At which biaxial strain in the (010) plane does the density of InCuSe2 (Pmn2_1) come to 5.395 g/cm³, within 0.010 g/cm³? I answered this with calculations using SevenNet-l3i5 in SevenNet 0.13.0. Only -2, -1, 0, +1 and +2 % can be used as settings.

Starting at +2 %, I obtain 5.338 g/cm³.

The value so far is too low. Since stretching a crystal usually lowers its density, I moved to 0 %, which gave 5.454 g/cm³.

A straight line through the last two runs reaches the target at about +1.0 %. The nearest available setting is +1 %, which gives 5.397 g/cm³.

The value is within the tolerance, so the search was complete after three runs.